Which biaxial strain in the (0001) plane gives SiGeO4 (P321) the volume per atom we want?

For SiGeO4 (P321), which biaxial strain in the (0001) plane gives a volume per atom of 16.411 Å³, within 0.030 Å³? I find out by running CHGNet 0.3.0 calculations in the chgnet package. Runs are available at -2.4, -1.6, -0.8 and 0 % and at no other setting.

At 0 %, the first result is 17.045 Å³. The value so far is too high. Since stretching a crystal usually gives it more volume, I know which side to search on, and I try −0.8 % next. It gives 16.832 Å³.

I fit a straight line to the last two runs and read off about −2.38 %. The run at −2.4 %, the nearest available setting, gives 16.396 Å³. That is within the tolerance, which ends the search.

Here are all of these runs in one table, in the order I carried them out.

| strain (%) | volume per atom (Å³) |
|---|---|
| 0 | 17.045 |
| −0.8 | 16.832 |
| −2.4 | 16.396 |